VWN2 (Imm2): determination of the thickness of a film with (100) faces required for a specified density of states near the Fermi level

We require the thickness of a film with (100) faces that brings the density of states near the Fermi level of VWN2 (Imm2) to 0.536 states/eV per atom (tolerance 0.020 states/eV per atom). Runs were made with VASP at the PBE level. The settings that can be calculated are 4.2, 5.7, 7.1 and 8.5 Å. Values in between cannot be run.

The initial run was made at 5.7 Å and gave 0.705 states/eV per atom. The result exceeds the target, but one run cannot show the trend. A second run at 4.2 Å gives 0.921 states/eV per atom.

The last step went the wrong way, so the next run was at 7.1 Å, on the other side. It gives 0.549 states/eV per atom. This is within tolerance of the target, so the search ends after three runs.